**Finding a crystal with a wanted band gap among crystals of space group Imm2**

Using PBE+D3 in GPAW, we calculate the band gap of 9 crystals of space group Imm2 one at a time until we find one at 1.468 eV, within 0.060 eV. We did not relax the structures with the same method. They had been relaxed with PBEsol before these calculations. To guide the choice, the table gives the mean atomic mass of every candidate, which we already have.

```
candidate   mean atomic mass (u)
AlGa3InAs5                    73
Hg5Te4S                      155
Cu2GeSe3                      73
Al3AsP2                       36
In3AsP2                       80
Ga3AsP2                       58
AlGa2P3                       43
Al2Ga3Sb5                     87
Ga3As2P                       65
```

A useful guide comes from earlier results for crystals of space group Imm2: where the mean atomic mass is higher, the band gap is mostly smaller.

The search begins with In3AsP2, with a band gap of 0.302 eV.

The target lies higher, so we went to a crystal with a lower mean atomic mass: Al3AsP2, at 36 u, which gives 1.458 eV.

That matches the target of 1.468 eV within the tolerance, and the search ends after two runs.